The aim is to find the biaxial strain in the plane normal to [111] at which the shortest interatomic distance of ZrC (rock salt) comes to 2.309 Å, within 0.002 Å, using PBEsol calculations in the unnamed plane-wave code. Calculations can be carried out only at the following settings: -2.5, -2.08, -1.67, -0.42, 0, +0.42, +1.25, +1.67, +2.08 and +2.5 %.

The search starts at 0 %, which gives 2.335 Å. Physically, stretching a crystal usually moves its atoms apart. The value so far being too high, the next run uses -2.5 % and produces 2.308 Å. The search is complete, since this value is within the tolerance. For exactly 2.309 Å, interpolation between runs gives about -2.407 %.